This section searches 11 films that contain aluminium for one with a work function of 4.35 eV, to within 0.01 eV. Candidates are calculated one at a time with PBEsol in GPAW.

Earlier calculations give the mean nearest-neighbour distance for each candidate, as shown in the following table.

| candidate | crystal structure | film | mean nearest-neighbour distance (Å) |
|---|---|---|---|
| Al2Au3(111) | – | 12 Å, Al at the surface | 2.7731 |
| AlIn3Pt2(111) | – | 15 Å, Al at the surface | 2.7046 |
| TiTaAl6(010) | C2/m | 5.7 Å | 2.6875 |
| AlP(10-10) | NiAs type | 9.3 Å | 2.4850 |
| AlAg(10-10) | R-3m | 6.7 Å | 2.6596 |
| Ti5Al3Si2(110) | – | 10 Å, Si at the surface | 2.7316 |
| AlB2(10-11) | P6/mmm | 14.2 Å | 1.9105 |
| Ta5Al6Ga9(100) | – | 10 Å, Al at the surface | 2.6748 |
| ZnAl4Pd(11-20) | R-3m | 8.3 Å | 2.5143 |
| Al5Mo(10-10) | P6_322 | 4.2 Å | 2.6339 |
| AlW2MoSi5(100) | – | 12 Å, Al at the surface | 2.5443 |

For films that contain aluminium, it is known from earlier results that the mean nearest-neighbour distance and the work function mostly move in opposite directions: those with a larger mean nearest-neighbour distance tend to have a smaller work function. This served as a guide in choosing.

1. Starting with Ta5Al6Ga9(100), the calculated work function is 4.50 eV.
2. Since the result lies above the target, the next candidate should have a larger mean nearest-neighbour distance. This is Ti5Al3Si2(110), with 2.7316 Å, and its calculation gives 3.74 eV.
3. A straight line through the last two results puts the target at a mean nearest-neighbour distance of about 2.6860 Å. Of the remaining candidates, TiTaAl6(010) comes nearest, with 2.6875 Å, and it gives 4.44 eV.
4. As this is above the target, the next candidate is AlIn3Pt2(111), whose mean nearest-neighbour distance of 2.7046 Å is larger. Its calculation yields 4.35 eV.

This crystal therefore meets the target of 4.35 eV, and no further candidates need to be examined.